Among 9 crystals that contain tellurium, one is sought whose mean nearest-neighbour distance equals 3.0645 Å, to within 0.0200 Å. Candidates are calculated one after another with vdW-DF-cx, using SIESTA.

The following table lists the candidates together with their mean atomic mass, which is already known.

\begin{tabular}{lrr}
\hline
candidate & structure & mean atomic mass (u) \\
\hline
ZnPb2Te3 & P-3m1 & 144 \\
Sc2SnTe4 & I-4m2 & 103 \\
SnPbTeSe & P4/mmm & 133 \\
BiSb3Te4Se2 & Cm & 124 \\
ReWTe4 & P-6m2 & 147 \\
ZnBe3Te2S2 & R3m & 51 \\
HgPbTeSe & R3m & 154 \\
PbTe & rock salt & 167 \\
WTeS & R3m & 114 \\
\hline
\end{tabular}

The choice of candidates rests on earlier findings for crystals that contain tellurium, according to which their mean atomic masses and mean nearest-neighbour distances mostly increase together.

Starting with ZnBe3Te2S2, the calculated mean nearest-neighbour distance amounts to 2.2797 Å. This result is too low, so a crystal with a higher mean atomic mass is taken next: ZnPb2Te3, whose mean atomic mass is 144 u. It gives 3.0781 Å. Accordingly, this is the crystal sought, and no further candidates need to be examined.